## Picking a crystal by its surface energy: a look at films that contain molybdenum

The search is for one of 15 films that contain molybdenum with a surface energy of 2.88 J/m², give or take 0.10 J/m². Each candidate is calculated in turn with PBEsol in VASP.

Previous calculations provide a starting point: the mean nearest-neighbour distance of each candidate, shown here.

| candidate | crystal structure | film | mean nearest-neighbour distance (Å) |
|---|---|---|---|
| Mo2As2O(0001) | R-3m | 6.3 Å | 2.093 |
| MoP4(001) | C2/c | 10.8 Å | 2.221 |
| CaMoO4(001) | I4_1/a | 5.7 Å | 1.860 |
| TiRuMo2N2(100) | Imm2 | 8.3 Å | 2.039 |
| CoMo2(101) | I4/mcm | 5.5 Å | 2.414 |
| WMo3(100) | C2/m | 13.3 Å | 2.661 |
| WMo2Si6(001) | Immm | 9.6 Å | 2.552 |
| RuMo(100) | C2 | 3.5 Å | 2.381 |
| Ta2CoMo(110) | Heusler | 4.4 Å | 2.495 |
| HfMoP(10-10) | P-62m | 17.8 Å | 2.540 |
| ZrMoN2(11-20) | P-6m2 | 4.4 Å | 2.084 |
| Ti2Mo2CN(010) | Imm2 | 6.3 Å | 2.014 |
| TaMo2(001) | Cmcm | 4.5 Å | 2.602 |
| TaMoN2(10-10) | P-3m1 | 5.0 Å | 2.108 |
| W3Mo2(110) | C2/m | 4.2 Å | 2.468 |

Among films that contain molybdenum, a larger mean nearest-neighbour distance has mostly gone together with a higher surface energy in earlier results. That helps decide which candidate to try.

First up is Ti2Mo2CN(010), and its surface energy is 2.23 J/m².

That is too low, so the next pick has a larger mean nearest-neighbour distance: MoP4(001), at 2.221 Å. It gives 1.17 J/m².

MoP4(001) breaks the rule of thumb. Its result lies further from the target, which shows that the mean nearest-neighbour distance alone does not decide the outcome. Since the value falls short, we look for a larger mean nearest-neighbour distance and choose WMo3(100), with 2.661 Å. Its result is 3.21 J/m².

The linear estimate from the last two results is a mean nearest-neighbour distance of about 2.590 Å. That makes TaMo2(001), with 2.602 Å, the nearest remaining match, and it gives 3.01 J/m².

On a straight line through the last two results, the target falls at a mean nearest-neighbour distance of about 2.564 Å. So we try WMo2Si6(001), the closest one left at 2.552 Å, and get 2.93 J/m².

This is the crystal we were looking for.